This section seeks the biaxial strain in the (001) plane at which ZnSe (zinc blende) attains a minimum direct gap of 1.18 eV, to within 0.02 eV, using PBEsol as implemented in ABINIT. Calculations are available only at 0, +1.2, +2.4 and +3.6 %, so the answer can be given only in terms of these settings.

A first calculation at 0 % gives a value of 1.24 eV. The opening run used a setting at the limit of the range, and its value turned out to be too high. This left only one side of the range open, so the search moved on to +1.2 %, where the value was 1.14 eV. At this point the search stops without success. The results for 0 % and +1.2 % enclose the target of 1.18 eV, yet these neighbouring settings both miss the tolerance. Of the two, +1.2 % comes closest with 1.14 eV, and a linear estimate between them puts the target at approximately +0.7 %.